The goal was to find, among 15 crystals of three elements, a crystal with a minimum direct gap of 1.97 eV, give or take 0.20 eV. Candidates were calculated one by one with AM05 in Quantum ESPRESSO. The atomic positions and cells came from an earlier relaxation with PBEsol. For each candidate, the mean atomic mass was known beforehand:

```
candidate  structure  mean atomic mass (u)
MgPbO2        P4/nmm                 65.88
Sc3In5N8       P-42m                 51.31
Zn2CdS3        I-4m2                 56.56
BeCd3O4        I-42m                 51.28
TiSi2O6           C2                 22.23
YAlO3           R-3c                 32.78
Si5GeN8        F-43m                 23.22
CaSO4           Cmcm                 22.69
BaPbO3          Imma                 78.51
Sc3In5N8        Cmm2                 51.31
Li2CuBr3       P-3m1                 52.86
Cd5Se4S          R3m                 91.00
HfSi2O6         C222                 36.74
NaLi5Bi2        P3m1                 59.46
YAlO3           Imma                 32.78
```

This rule held for crystals of three elements in earlier results: those with a higher mean atomic mass mostly had a smaller minimum direct gap. It shaped the order of the search.

1. The calculation for CaSO4, the first candidate, gave 6.72 eV.
2. Since the value was above the target, MgPbO2 was tried next, with a higher mean atomic mass of 65.88 u. The result was 1.85 eV.

The match was close enough to 1.97 eV, and the search among the crystals ended with this one.